We search 8 crystals of 5 elements for a minimum direct gap of 0.956 eV, allowing 0.090 eV. One candidate at a time is calculated with r2SCAN in the unnamed plane-wave code. Before these calculations, all structures were relaxed with a different method, LDA.

Each candidate comes with its mean atomic mass, which is already known:

| candidate | mean atomic mass (u) |
|---|---|
| SrTiSnPbO6 (Pmm2) | 55.74 |
| Mg2CdHg2Te3S2 (Cm) | 100.91 |
| SrCaZr4Sn2O12 (I4/mmm) | 46.10 |
| HfSi2GeSn2N8 (Pm) | 46.91 |
| SrCaHf4Sn2O12 (I4/mmm) | 63.55 |
| SrCaZrTiO6 (I-4) | 36.28 |
| Cs2TiIBrCl4 (I4mm) | 73.59 |
| SrCaTi4Sn2O12 (I4/mmm) | 37.43 |

The choice of candidate rests on a trend from earlier results for crystals of 5 elements. Those with a higher mean atomic mass mostly show a smaller minimum direct gap. First comes SrCaTi4Sn2O12, whose minimum direct gap is 1.675 eV. This is too high, so the next candidate has a higher mean atomic mass: HfSi2GeSn2N8, at 46.91 u. It gives 2.106 eV. The result for HfSi2GeSn2N8 moved away from the target, against the rule of thumb. So the mean atomic mass is not all that counts, and the search goes on. To bring the value down, Cs2TiIBrCl4 is taken next, with a higher mean atomic mass of 73.59 u. It gives 1.470 eV. A straight line through the last two points reaches the target at a mean atomic mass near 95.15 u. Closest among the rest is Mg2CdHg2Te3S2, with 100.91 u, giving 0.922 eV. The match is within the tolerance, so the search over crystals is complete.